Calculations with PET-OMAD-S, run in UPET, were set up to find the biaxial strain in the (0001) plane at which the density of ZnCd2HgS4 (P3m1) reached 5.525 g/cm³, give or take 0.010 g/cm³. Only a fixed set of settings was available for the simulations: -1.6, -0.8, 0, +0.8 and +1.6 %.

At −1.6 %, the starting point, the result was 5.582 g/cm³. With the current value too high, the search drew on a basic fact: stretching a crystal usually lowers its density. Following it, the next run was made at 0 % and gave 5.479 g/cm³. According to a linear estimate from the last two points, the target lay at about −0.71 %. The run at −0.8 %, the nearest setting, gave 5.530 g/cm³. That was close enough to 5.525 g/cm³, and the search ended after three runs.